The task is to find the biaxial strain in the (001) plane at which Mo4Se3S5 (Pm) has a density of 6.075 g/cm³. A deviation of 0.010 g/cm³ is allowed. Each run uses PBE+D3(BJ) in VASP. The runs are limited to -2.4, -1.6, -0.8 and 0 %.

We start at 0 %. The result is 5.918 g/cm³.

Our value is too low. It is known that stretching a crystal usually lowers its density. This points to −0.8 % as the next setting. With −0.8 %, the value is 5.995 g/cm³.

The last two runs give a linear estimate of about −1.63 %. The nearest available setting is −1.6 %. There we get 6.075 g/cm³.

The tolerance is met. The search took three runs in total.